A crystal with a chosen density among crystals of space group P-6m2 that contain chlorine

Candidates from a set of 9 crystals of space group P-6m2 that contain chlorine are calculated one at a time with PBE+D3(BJ) in GPAW, until one shows a density of 6.59 g/cm³ within 0.20 g/cm³. Each candidate's mean atomic mass, known in advance, appears in the table below.

<table>
<tr><th>candidate</th><th>mean atomic mass (u)</th></tr>
<tr><td>WMoP2Cl2</td><td>68.8</td></tr>
<tr><td>MgCdAsCl</td><td>61.8</td></tr>
<tr><td>VSbP2Cl2</td><td>50.9</td></tr>
<tr><td>VBiAs2Cl2</td><td>80.1</td></tr>
<tr><td>NbBiAs2Cl2</td><td>87.1</td></tr>
<tr><td>WPCl</td><td>83.4</td></tr>
<tr><td>MnCdAsCl</td><td>69.4</td></tr>
<tr><td>TaBiAs2Cl2</td><td>101.8</td></tr>
<tr><td>CrWAs2Cl2</td><td>76.1</td></tr>
</table>

The choice follows a trend from earlier results for crystals of space group P-6m2 that contain chlorine: those with a higher mean atomic mass mostly show a higher density.

1. A first calculation for CrWAs2Cl2 gives 7.40 g/cm³.
2. This is too high, so we turn to a crystal with a lower mean atomic mass: WMoP2Cl2, with 68.8 u, gives 6.71 g/cm³.

This crystal meets the requirement, and no further candidates need checking.